## Step by step: screening crystals of space group R-3m for their mean nearest-neighbour distance

We want to find, among 9 crystals of space group R-3m, a crystal with a mean nearest-neighbour distance of 2.253 Å, allowing 0.020 Å either way. The mean nearest-neighbour distance is calculated for one candidate after another with PET-MAD-S 1.6 in UPET 0.3.1. Before starting, it helps to list what we already know: the mean atomic mass of every candidate.

| candidate | mean atomic mass (u) |
|---|---|
| TiZnH6 | 14.9 |
| Ga2TeS | 74.8 |
| Ag2BrF | 78.7 |
| SrCaBr4 | 74.6 |
| ZrTaSi2 | 82.1 |
| LiAg4Sb2 | 97.4 |
| Na2IF | 48.0 |
| MgS2 | 29.5 |
| Ga | 69.7 |

Earlier results for crystals of space group R-3m show that those with a higher mean atomic mass mostly have a larger mean nearest-neighbour distance. We can use this to guide our choice.

Our first calculation is for LiAg4Sb2, with a result of 2.848 Å.

The result is above the target. Following the rule of thumb, we move to a lower mean atomic mass and choose Na2IF (48.0 u), which gives 2.698 Å.

To bring the value down toward the target, we try TiZnH6, with a lower mean atomic mass of 14.9 u. The result is 1.593 Å.

From a linear estimate through the last two points, the target lay near a mean atomic mass of 34.7 u. The nearest candidate left was MgS2, with 29.5 u. Its result was 2.257 Å.

This is within the tolerance of the target, so this crystal is the one we were looking for.